Among 11 films that contain gallium, one with a band gap of 0.605 eV (tolerance 0.080 eV) is sought. Each candidate is calculated in turn at the PBEsol level in Quantum ESPRESSO.

Values of mean nearest-neighbour distance for each candidate, from earlier calculations, are listed below.

```
candidate,crystal structure,film,mean nearest-neighbour distance (Å)
AlGa3As3P(11-20),R3m,6.0 Å,2.41
GaInSbN(11-20),P3m1,3.9 Å,2.08
AlGaO3(11-20),R-3,7.3 Å,1.85
GaInO3(100),C2/m,6.4 Å,1.91
AlGaBP3(010),Imm2,5.4 Å,2.16
MnGaCo2(110),Heusler,4.0 Å,2.41
ScGaN2(11-20),R3m,8.3 Å,1.95
GaIn4SbAs4(11-20),R3m,8.6 Å,2.59
GaNi2Sb(100),Pmn2_1,3.7 Å,2.39
GaInP2(11-20),P3m1,8.0 Å,2.38
Ba3GaN3(0001),–,"8 Å, Ga at the surface",2.23
```

Earlier results show that band gaps of films that contain gallium mostly fall as their mean nearest-neighbour distances rise. The choice of candidates follows this.

1. The search starts with ScGaN2(11-20), which gives 1.569 eV.
2. Above target. Next is Ba3GaN3(0001), with a larger mean nearest-neighbour distance (2.23 Å). Result: 0.596 eV.

The result matches the target, which identifies this crystal as the one sought and ends the search.